This search asks which thickness of a film with (100) faces gives TiAl2 (Cmmm) a mean nearest-neighbour distance of 2.7531 Å, to within 0.0010 Å. Each step is a PBEsol calculation in the unnamed plane-wave code. We can compute the crystal only at 3.9, 5.9, 7.8 and 9.8 Å.

A first calculation at 5.9 Å yields 2.7376 Å.
The value falls short, but a single point gives no direction. A second run at 3.9 Å yields 2.7528 Å.
That meets the target of 2.7531 Å within the tolerance, so no further runs are needed.